### Target uniaxial stress of HfTiCN (R3m) and the corresponding strain along [11-20] under uniaxial stress

This memo sets out a search for the strain along [11-20] under uniaxial stress giving HfTiCN (R3m) a uniaxial stress of -4.324 GPa within 0.400 GPa, using PBE calculations in CP2K. Only the settings -1, -0.5, +0.5 and +1 % are available for calculation.

We began at +0.5 %, which gives 2.167 GPa. The result stands too high, and more stretching needs more tensile stress. On that basis -1 % is chosen next and gives -4.603 GPa. The value falls within tolerance, which concludes the search after two runs. By interpolation between the runs, the value would be exactly -4.324 GPa at roughly -0.938 %.